# Which biaxial strain in the (001) plane gives Hf2Au (I4/mmm) the wanted Fermi velocity

Target: a Fermi velocity of 4.16 ×10⁵ m/s for Hf2Au (I4/mmm), within 0.09 ×10⁵ m/s. The biaxial strain in the (001) plane is varied. Runs use LDA in FLEUR. The calculations use structures relaxed beforehand with PBE. Runs are available only at 0, +1.5, +3 and +4.5 %.

The first run is at 0 %. It gives 4.79 ×10⁵ m/s. The first run used the setting at the end of the range, and its value was too high. Only settings on one side remain. The next run uses +3 % and gives 3.97 ×10⁵ m/s. The runs at 0 % and +3 % are on either side of the target. The next one is at +1.5 % and gives 4.41 ×10⁵ m/s. Settings +1.5 % and +3 % bracket the target of 4.16 ×10⁵ m/s. Both miss the tolerance. +3 % comes closest, with 3.97 ×10⁵ m/s. The target would be reached at about +2.4 % on a straight line between them.